**Finding the biaxial strain in the (001) plane that gives ZrHfO4 (P-4m2) a target in-plane stress**

We looked for the biaxial strain in the (001) plane that brings the in-plane stress of ZrHfO4 (P-4m2) to -9.567 GPa (tolerance 0.900 GPa), calculating with PBEsol in VASP. Only -1.6, -0.8, +0.8 and +1.6 % can be used as settings for the runs.

The first run, at +1.6 %, gives 8.995 GPa. The current value is too high. As more stretching needs more tensile stress, -0.8 % is the sensible next step, and it gives -4.871 GPa. From the last two runs, a linear estimate gives roughly -1.61 %. The run at -1.6 %, the closest available, yields -9.981 GPa. That falls within the tolerance, which ends the search after three runs.